At what shear strain between [001] and [010] does the mean nearest-neighbour distance of Ga8As7P (Cm) come to 2.445 Å, within 0.001 Å? The runs below, done with MACE-MPA-0 in MACE, answer this. Keep in mind that we can run it at 0, +1.8, +3.6 and +5.4 %, and at no other setting.

The first run was at 0 %, with a result of 2.457 Å.

Next comes +3.6 %, with a result of 2.449 Å. The reason for this choice is that the first run, at an end of the available settings, gave a value that was too high, which leaves only one side open.

Drawing a straight line through the last two results puts the target at roughly +5.4 %. The closest setting I could use was +5.4 %, and it gave 2.445 Å.

This result is close enough to 2.445 Å, so no further runs are needed. The search took three runs in total.